Which of the crystals that contain potassium has the wanted elastic constant C11

Among 14 crystals that contain potassium, which one reaches an elastic constant C11 of 436 GPa, to within 5 GPa? Candidates are calculated one by one with SevenNet-l3i5+D3(BJ) in SevenNet. Earlier calculations provide the formation energy for all candidates, listed here.

| candidate | structure | formation energy (eV/atom) |
|---|---|---|
| KNaTa2O6 | P4/mmm | −2.7107 |
| KCdCClO3 | P-6m2 | −1.5565 |
| KCdHCO3 | P-6m2 | −1.2234 |
| K2CdI2F2 | P4/mmm | −1.9891 |
| KN3 | R-3m | −0.2862 |
| KNbS3 | R3m | −1.0649 |
| K2CdBr2F2 | P4/mmm | −2.1092 |
| KLiTa2O6 | R3 | −2.6863 |
| Rb2KAsCl6 | Fm-3m | −1.6011 |
| K4TaSbO6 | P3 | −1.9661 |
| K2CdCl2F2 | P4/mmm | −2.1735 |
| KN3 | P4/mmm | −0.2777 |
| CsKSI3Br3 | R3m | −1.0080 |
| KYI2F2 | R3m | −2.5935 |

Earlier results for crystals that contain potassium show that those with a higher formation energy mostly have a lower elastic constant C11. This guides the choice of the next candidate.

The first candidate is KYI2F2, and its elastic constant C11 comes out as 50 GPa.

That is too low, so the next candidate should have a lower formation energy: KNaTa2O6, with −2.7107 eV/atom. It gives 434 GPa.

The search is complete after two runs, since this crystal is the one that was looked for.